The volume per atom of Fe7Co4Ni3 (P4/mmm) as a function of biaxial strain in the (110) plane

Using MEAM in LAMMPS 22 Jul 2025, we search for the biaxial strain in the (110) plane that gives Fe7Co4Ni3 (P4/mmm) a volume per atom of 11.92 Å³, within 0.04 Å³. Calculations were possible only at -2.4, -1.2, 0, +1.2 and +2.4 %.

At 0 %, the first calculation gives 11.58 Å³. The value so far is too low. Since stretching a crystal usually gives it more volume, the next setting should lie on the side that corrects this, so we try +1.2 %, which gives 11.76 Å³. A straight line through the last two runs reaches the target at about +2.3 %. The nearest available setting is +2.4 %, which gives 11.94 Å³. The result at +2.4 %, 11.94 Å³, is close enough to 11.92 Å³, and the search ends after three runs.